Which of the 12 crystals that contain chromium reaches a formation energy of 0.610 eV/atom, within 0.030 eV/atom? The candidates are calculated in turn with PET-OMat-S, using UPET 0.3.1.

The table below lists the mean nearest-neighbour distance of every candidate, taken from earlier calculations.

| candidate | mean nearest-neighbour distance (Å) |
|---|---|
| MnCrCoRh (P4/nmm) | 2.545 |
| CrCuS2 (R3m) | 2.291 |
| LaSmCrGa6 (F-43m) | 2.657 |
| Nb4CrN5 (C2/m) | 2.129 |
| ZnCr2Te4 (spinel) | 2.702 |
| NbCr2MoN2 (P4mm) | 2.052 |
| MnCrP2 (P-3m1) | 2.316 |
| Ta2CrMoP4 (P3m1) | 2.448 |
| Ti3CrN4 (P-6m2) | 2.096 |
| Cr2MoPb6 (C222) | 3.010 |
| CrW4MoN6 (P1) | 2.129 |
| CrAuTe2 (P-3m1) | 2.844 |

Earlier results for crystals that contain chromium show that those with a larger mean nearest-neighbour distance mostly have a higher formation energy. This guides the choice of the next candidate. Starting with CrCuS2, the formation energy is found to be −0.529 eV/atom. The result falls short of the target. The next candidate therefore has a larger mean nearest-neighbour distance: CrAuTe2 (2.844 Å), which gives −0.052 eV/atom. Too low. We move to a larger mean nearest-neighbour distance and take Cr2MoPb6, whose mean nearest-neighbour distance is 3.010 Å. The result is 0.628 eV/atom. This agrees with the target of 0.610 eV/atom within the tolerance, which identifies the crystal sought after three runs.